This search aimed to find, among 8 crystals that contain silver, one whose density came within 0.3 g/cm³ of 13.4 g/cm³. Each candidate was calculated in turn with PBEsol using VASP. The search made use of the mean atomic mass, known for every candidate, as listed in the following table.

```
candidate   structure  mean atomic mass (u)
Al2InAgTe4        I-4                    98
AgBiO2           C2/m                    87
NiAgPdSn       P4/mmm                    98
Ag2AuSn          Ama2                   133
AgAu2Sn         F-43m                   155
InAg6AuS4         R-3                    91
Al4CuAgPt2       Cmmm                    84
NaAgO          P4/mmm                    49
```

The choice was guided by earlier results for crystals that contain silver, in which a higher mean atomic mass mostly went with a higher density.

Starting with Al4CuAgPt2, the density was found to be 9.7 g/cm³. Since the result was too low, the next candidate was chosen with a higher mean atomic mass. This was Ag2AuSn (133 u), which gave 12.1 g/cm³. As the result lay below the target, AgAu2Sn was taken next for its higher mean atomic mass of 155 u, and it gave 13.9 g/cm³. The search ended without a match. Based on the results and the rule that guided the search, the wanted crystal should have had a mean atomic mass between 133 u and 155 u, but none of the untried candidates fell in that range. The closest result was that of AgAu2Sn, at 13.9 g/cm³.